**Biaxial strain in the (001) plane needed for a given band gap in CrAgS2 (C2/m)**

This search looks for the biaxial strain in the (001) plane at which the band gap of CrAgS2 (C2/m) comes to 0.32 eV, to within 0.01 eV. PBEsol calculations, run in GPAW 26.7.0. Only -2.4, -1.2, 0, +1.2 and +2.4 % are open for calculation.

At 0 % the result is 0.34 eV. Result too high, direction unknown. At -1.2 %: 0.37 eV. Straight-line estimate: +0.8 %. Next run at +1.2 %, the nearest available, returns 0.32 eV. This is within tolerance of the target, so the search ends.